**Finding the biaxial strain in the (100) plane at which NiRuSi2 (P2_1) reaches a given mean nearest-neighbour distance**

At what biaxial strain in the (100) plane does the mean nearest-neighbour distance of NiRuSi2 (P2_1) reach 2.3766 Å, within 0.0007 Å? To be settled by PET-OMat-S calculations in UPET. Only -0.8, 0, +0.8 and +1.6 % can be run, and nothing else is available.

Run 1, at 0 %, gives 2.3718 Å. As the value is too low and stretching a crystal usually moves its atoms apart, the search moves to +1.6 %. This gives 2.3807 Å.

From a linear estimate the target lies at about +0.86 %. The run at +0.8 %, as near as is available, gives 2.3769 Å. That meets the target of 2.3766 Å within tolerance. No further runs needed.